We search 13 crystals that contain antimony for a transverse speed of sound of 2.891 km/s, within 0.090 km/s. One candidate is calculated at a time, with PBEsol in VASP 6.6.1. Earlier calculations give the mean nearest-neighbour distance of every candidate. The values are listed below.

```
candidate              mean nearest-neighbour distance (Å)
B3SbAsP (Cm)                                        2.0235
V3Sb (Pm-3n)                                        2.5087
K2TaSbO6 (Fm-3m)                                    2.1520
NbRuSb (half-Heusler)                               2.6508
Ga4SbAs2P (I-42m)                                   2.4209
Al4SbAs2P (P-42m)                                   2.4524
AlGa2SbP2 (Cm)                                      2.4010
Al3Sb2As (Cmcm)                                     2.6962
CsRbAgSbCl6 (F-43m)                                 2.8523
Al3Sb2As (Imm2)                                     2.5361
Cu2Sb (P4/nmm)                                      2.5690
AlGa4Sb2As3 (R3m)                                   2.5027
NbVFe2Sb2 (P-4m2)                                   2.5112
```

The choice follows a trend seen in earlier results for crystals that contain antimony. When the mean nearest-neighbour distance is larger, the transverse speed of sound is mostly lower.

1. Candidate 1 is NbRuSb, with a result of 2.788 km/s.
2. This falls short. The next candidate, Cu2Sb, has a smaller mean nearest-neighbour distance of 2.5690 Å. Its result is 2.224 km/s.
3. The result for Cu2Sb moved away from the target, against the rule of thumb. So mean nearest-neighbour distance is not all that counts. The search goes on. To raise the result, the next crystal has a smaller mean nearest-neighbour distance: AlGa2SbP2, at 2.4010 Å. Its calculation gives 3.142 km/s.
4. A straight line through the last two results puts the target at a mean nearest-neighbour distance of about 2.4469 Å. Among those left, Al4SbAs2P comes nearest (2.4524 Å). It gives 3.226 km/s.
5. Al4SbAs2P goes the wrong way. The mean nearest-neighbour distance alone does not decide the result. We continue. Since the result is above the target, I moved to a larger mean nearest-neighbour distance and took Al3Sb2As (Imm2) (2.5361 Å), which gave 2.782 km/s.
6. The last two results give a linear estimate: a mean nearest-neighbour distance of about 2.5156 Å. Of the candidates left, NbVFe2Sb2 is closest, at 2.5112 Å. It gives 2.883 km/s.

The search is complete. This is the crystal it was looking for.